Searching among crystals of three elements for a given elastic constant C13

Our goal is a crystal with an elastic constant C13 of 14 GPa, within 2 GPa, among 10 crystals of three elements. With PBE in GPAW, we calculate one candidate at a time until we find one.

For every candidate the volume per atom is known from earlier calculations, and the table below summarises these values.

```
candidate         volume per atom (Å³)
MoSiC2 (P6_3mc)                  11.74
In2AsP (R3m)                     27.81
Zn3CdS4 (P3m1)                   21.51
CdPb2Te3 (P-3m1)                 32.83
CaPbF4 (R-3m)                    15.95
Ge2TeSe (R-3m)                   24.71
Tl3ICl2 (P-6m2)                  37.56
Hg2SeS (R-3m)                    23.04
CdPbTe2 (R-3m)                   31.68
Sc2PI3 (P4/mmm)                  30.30
```

Since earlier results for crystals of three elements show that those with a larger volume per atom mostly have a lower elastic constant C13, we let the volume per atom guide our choice.

1. We begin the search with CdPb2Te3, obtaining an elastic constant C13 of 30 GPa.
2. The result lies above the target. Following the rule of thumb, we pick a crystal whose volume per atom is larger, namely Tl3ICl2 (37.56 Å³), and obtain 14 GPa.

This crystal is therefore the one we were looking for, and the search ends here.